We sought the pressure at which the volume per atom of Ti3WTe3Se5 (P3m1) reaches 24.0 Å³, within 0.1 Å³, using rVV10 calculations in the unnamed plane-wave code. Runs can be carried out only at 0, 0.5, 1 and 2 GPa, with no intermediate settings.

We began at 0 GPa, which yields 24.3 Å³. So far the value is too high. It is known that pressure lowers the volume per atom, and the search therefore continues with 1 GPa, for which we obtain 23.7 Å³. A straight line through the last two runs reaches the target at about 0.50 GPa. The nearest available setting is 0.5 GPa, which gives 24.0 Å³. The value is within the tolerance, which ends the search.